This search uses PET-OMAD-S in UPET to calculate the linear thermal expansion coefficient at 300 K of 13 crystals with the Heusler structure, one at a time, until one comes to 12.4 ×10⁻⁶/K within 0.6 ×10⁻⁶/K. Here is the shear modulus for each candidate, taken from earlier calculations.

<table>
<tr><th>candidate</th><th>shear modulus (GPa)</th></tr>
<tr><td>LiCu2Ge</td><td>37.2</td></tr>
<tr><td>HfInPd2</td><td>40.2</td></tr>
<tr><td>LiIn2Pd</td><td>25.8</td></tr>
<tr><td>Sc2NiPd</td><td>39.9</td></tr>
<tr><td>LuInPd2</td><td>31.5</td></tr>
<tr><td>AlGaCo2</td><td>88.9</td></tr>
<tr><td>TiAlRu2</td><td>96.4</td></tr>
<tr><td>HfZnCu2</td><td>36.1</td></tr>
<tr><td>V2RuW</td><td>118.5</td></tr>
<tr><td>AlRu2W</td><td>59.0</td></tr>
<tr><td>HfAlCu2</td><td>42.5</td></tr>
<tr><td>NbAlRu2</td><td>125.8</td></tr>
<tr><td>MgAlAg2</td><td>25.6</td></tr>
</table>

Earlier results for crystals with the Heusler structure show that those with a higher shear modulus mostly have a smaller linear thermal expansion coefficient at 300 K, which helps guide the choice.

The search opens with AlGaCo2, and the result is 10.8 ×10⁻⁶/K.

The result is below the target. Moving to a lower shear modulus, we try HfAlCu2 (42.5 GPa), which gives 12.5 ×10⁻⁶/K.

This crystal fits the target, and the search ends here.